Finding the right strain along [0001] under uniaxial stress for a chosen mean nearest-neighbour distance in BaTiO3 (R3m)

The question here is which strain along [0001] under uniaxial stress brings the mean nearest-neighbour distance of BaTiO3 (R3m) to 2.0649 Å, within 0.0005 Å. We answer it with PBEsol calculations in GPAW. Runs are possible at -1.6, -0.8, 0, +0.8 and +1.6 %, and at no other settings.

The search opens at 0 %, with a result of 2.0676 Å.

The value is above the target, and it is not yet clear which way the setting should change. At −0.8 % the result is 2.0704 Å.

The last two runs, joined by a straight line, reach the target at roughly +0.77 %. So the next run is at +0.8 %, the nearest setting available, giving 2.0650 Å.

This is close enough to the target of 2.0649 Å, and the search stops.